Question: which of these 11 crystals of three elements reaches an effective hole mass of 2.5 mₑ, within 0.1 mₑ? We answer it with SCAN in VASP 6.6.1, one candidate per run. We did not relax the structures with the same method. The relaxation was done before, with PBEsol. Here is the band gap for each candidate, taken from earlier calculations.

```
candidate  structure  band gap (eV)
KFeSe2          C2/c            0.9
Si6Ge7Sn          R3            0.8
Si10Ge5Sn         P1            0.7
ScAl5N6         P3m1            3.4
NaScO2          R-3m            4.6
BaPbCl6         R-3m            0.7
SiCO4           P2_1            7.0
KAgTe         P4/nmm            1.1
Si3CO8          C2/m            3.6
Y2Ge2Te5       P-3m1            0.9
Zr3Sn3N8        R-3m            0.4
```

We use a trend from earlier results. In crystals of three elements, a larger band gap usually comes with a larger effective hole mass. We start with Y2Ge2Te5. Its effective hole mass comes out as 0.4 mₑ. This is too low. So we pick a crystal with a larger band gap: SiCO4, with 7.0 eV. It gives 2.6 mₑ. The search ends here, after two runs. This is the crystal we looked for.